Target: a lattice parameter c of 4.52 Å ± 0.01 Å for V2C (CdI2 type). The setting varied is share of V replaced by Mo, and each run is a PET-OMat-S calculation in UPET. The available settings are limited to 0, 25, 50, 87.5 and 100 %.

Run 1 is at 100 % and gives 4.64 Å. The first run used a setting at one end of the available range, and its value was too high. Only settings on one side therefore remain, and the next is 50 %, which gives 4.59 Å. Still short of the target, though heading the right way. Continuing to 25 % gives 4.56 Å. Moving further in the same direction, to 0 %, gives 4.53 Å. That lies close enough to 4.52 Å, and the search stops after four runs.